The question addressed here is which biaxial strain in the (10-10) plane gives Li6AsP (P-6m2) a density of 1.85 g/cm³, with a tolerance of 0.01 g/cm³. The answer is obtained from PET-MAD-S 1.6 calculations in UPET. The set of admissible settings is restricted to 0, +1.5, +3 and +4.5 %.

At 0 %, the starting point, the calculation returns 2.00 g/cm³. With the value too high, the relation that stretching a crystal usually lowers its density determines the side on which to continue. The run at +3 % returns 1.90 g/cm³. From the last two points, a linear estimate puts the target at roughly +4.5 %. Using +4.5 %, the nearest available setting, the calculation gives 1.85 g/cm³. This result is within the tolerance, and the search ends after three runs.

The following table records every run described above, in the order of execution.

| strain (%) | density (g/cm³) |
|---|---|
| 0 | 2.00 |
| 3 | 1.90 |
| 4.5 | 1.85 |